Which of the point defects in crystals that contain gallium reaches a target substitution energy

Among 12 point defects in crystals that contain gallium, we look for a crystal whose substitution energy equals 1.7 eV within 0.1 eV. Each candidate is calculated in turn with PET-OMAD-S in UPET. Earlier calculations report the change in volume per atom of all candidates, and the table below summarises these values.

```
candidate   crystal structure                      defect  change in volume (%)
GaN               zinc blende   P-doped, cell of 54 atoms                   2.4
GaNiPdAs               Pmn2_1  Pt-doped, cell of 32 atoms                   0.2
Ti2GaN               P6_3/mmc  Al-doped, cell of 32 atoms                   0.2
AlGa4InSb6               P3m1  Cd-doped, cell of 36 atoms                   0.9
TaGa3                  I4/mmm  Al-doped, cell of 36 atoms                   0.0
Ga2O3                    R-3c  Sn-doped, cell of 40 atoms                   1.9
GaInPt           half-Heusler  Zn-doped, cell of 24 atoms                  -1.6
Al4Ga3As7                 R3m  Mg-doped, cell of 42 atoms                   0.9
HfTiGa2As2                 C2  Zr-doped, cell of 36 atoms                   1.0
GaAlP2                  P-4m2  Cd-doped, cell of 32 atoms                   1.3
AlGa2As3                 C222  Si-doped, cell of 24 atoms                   0.2
AlGaPN                   Pmm2  Zn-doped, cell of 32 atoms                  -0.4
```

For point defects in crystals that contain gallium, earlier results link a larger change in volume per atom to a higher substitution energy in most cases, which directs the search.

The first candidate, Zr-doped HfTiGa2As2, gives -0.5 eV. Being below the target, this points to a crystal with a larger change in volume per atom, and P-doped GaN, at 2.4 %, yields 2.3 eV. The straight line through the last two results meets the target at a change in volume per atom of about 2.1 %, so Sn-doped Ga2O3, with 1.9 %, comes next. It gives 1.7 eV. This crystal therefore matches the target of 1.7 eV, and the search stops after three runs.